For TaNbN2 (C2/m), the question is which pressure gives a mean nearest-neighbour distance of 2.1499 Å, with a tolerance of 0.0005 Å. The runs use PBE in SIESTA. Calculations are available only at 0, 1.5, 3 and 6 GPa.

A first run at 0 GPa yields 2.1539 Å. So far the value is too high. It is known that pressure usually brings the atoms closer together, and this points to 1.5 GPa as the next setting. The calculation there gives 2.1513 Å. By a linear estimate from the last two runs, the target lies at about 2.3 GPa. The closest setting that can be used is 3 GPa, and it gives 2.1487 Å. No available setting meets the target of 2.1499 Å. Its value lies between the results for the neighbouring settings 1.5 GPa and 3 GPa, but both miss the tolerance. The nearest is 3 GPa, at 2.1487 Å, and a linear interpolation places the target at about 2.3 GPa.